## Matching a set electron affinity among films that contain oxygen

Using LDA in GPAW 26.7.0, candidates from 9 films that contain oxygen are calculated one after another until one has an electron affinity of 7.0 eV, within 0.1 eV. All crystal structures had first been relaxed with PBE. The band gap of each candidate, known from earlier calculations:

| candidate | crystal structure | film | band gap (eV) |
|---|---|---|---|
| Si2P2O(010) | Cmc2_1 | 12.7 Å | 1.0 |
| Zr2SeO3(010) | – | 10 Å, Se at the surface | 1.7 |
| Si5S8O2(110) | – | 10 Å, O at the surface | 3.0 |
| Si2SnO6(001) | C2/c | 5.1 Å | 1.7 |
| VAlO4(100) | I-4m2 | 5.5 Å | 0.7 |
| Zr2SO3(010) | – | 10 Å, S at the surface | 2.1 |
| MgGeO3(0001) | R-3 | 9.3 Å | 3.5 |
| ZrO2(100) | P4_2/nmc | 9.1 Å | 2.7 |
| Bi2SeO2(101) | I4/mmm | 7.5 Å | 1.6 |

The choice is guided by earlier results for films that contain oxygen: where the band gap is larger, the electron affinity is mostly smaller.

First: Zr2SeO3(010), with an electron affinity of 5.0 eV.

The result falls short, so the search moves to a smaller band gap: VAlO4(100) (0.7 eV) yields 7.0 eV.

The match to 7.0 eV identifies this crystal as the one sought. Two runs were made in all.